# Adjustment of thickness of a film with (0001) faces to reach a target ionisation energy in GeO2 (P3_121)

Calculations with PBE in VASP are used to find the thickness of a film with (0001) faces at which the ionisation energy of GeO2 (P3_121) comes to 8.25 eV, to within 0.01 eV. Calculations are available only at 5.8, 7.7, 9.6 and 11.6 Å.

A first calculation at 11.6 Å yields 8.31 eV. A value that is too high at the very edge of the range leaves only one direction open. Accordingly, 9.6 Å is tried next, with a result of 8.25 eV. This satisfies the tolerance. The search therefore ends, having required two runs in total.